# Screening crystals of four elements for a chosen maximum zone-centre phonon frequency without LO shift

We search 11 crystals of four elements for one with a maximum zone-centre phonon frequency without LO shift of 360.7 cm⁻¹, within 20.0 cm⁻¹. Each candidate is calculated separately with PET-MAD-S 1.6 in UPET.

For each candidate, the bulk modulus is known from earlier calculations:

| candidate | structure | bulk modulus (GPa) |
|---|---|---|
| In8Sb3As2P3 | P3m1 | 53 |
| Zn3Hg5Se4S4 | Cm | 55 |
| Hf2Ti2C3N | R3m | 229 |
| YSc4InN6 | C2/m | 182 |
| KZrPBr2 | P-6m2 | 40 |
| TiVSi2Ge2 | F222 | 138 |
| NaY2Zn8In | Pmm2 | 62 |
| MgCdGe2O6 | R3 | 174 |
| WMoSi2Ge2 | Amm2 | 184 |
| Y2Sc5AlN8 | P4/mmm | 181 |
| Ti2V2Si3Ge | Pmm2 | 130 |

Among crystals of four elements, bulk modulus and maximum zone-centre phonon frequency without LO shift mostly rise together: a higher bulk modulus tends to mean a higher maximum zone-centre phonon frequency without LO shift. This guides our choice.

For Y2Sc5AlN8, the first candidate, the maximum zone-centre phonon frequency without LO shift is 645.0 cm⁻¹. Above target. NaY2Zn8In has a lower bulk modulus, 62 GPa, and gives 239.2 cm⁻¹. Too low. Next is TiVSi2Ge2, whose bulk modulus is higher, at 138 GPa. The result is 370.2 cm⁻¹. The result meets the target of 360.7 cm⁻¹, so this is our crystal.